The task is to find, among 12 crystals that contain indium, a crystal with a mean nearest-neighbour distance of 2.932 Å. The tolerance is 0.030 Å. The calculations use r2SCAN+SOC in the unnamed plane-wave code, one candidate at a time.

For every candidate, the mean atomic mass is known beforehand. The following table gives it.

| candidate | structure | mean atomic mass (u) |
|---|---|---|
| InCu2BSe4 | I-4 | 71.1 |
| InAu2PdSb | P3m1 | 147.4 |
| InAg6Sn | P-6m2 | 110.1 |
| InSe | rock salt | 96.9 |
| In2CuAgS4 | I-4 | 66.2 |
| ScIn2BN4 | P3m1 | 42.7 |
| InAgSe2 | I-42d | 95.2 |
| InAs | zinc blende | 94.9 |
| InCu5 | R32 | 72.1 |
| In2TeS2 | Cc | 84.3 |
| Nb3In | P4/mmm | 98.4 |
| In2Ni3Sb | P6/mmm | 87.9 |

We use a rule from earlier results for crystals that contain indium. In these crystals, the mean nearest-neighbour distance mostly rises with the mean atomic mass. So a higher mean atomic mass points to a larger mean nearest-neighbour distance. The first crystal tried is Nb3In. The result is 2.873 Å. The result is too low. The search moves to a higher mean atomic mass. The next candidate is InAg6Sn, at 110.1 u. It yields 2.940 Å. This crystal meets the target within the tolerance. No further candidates are needed.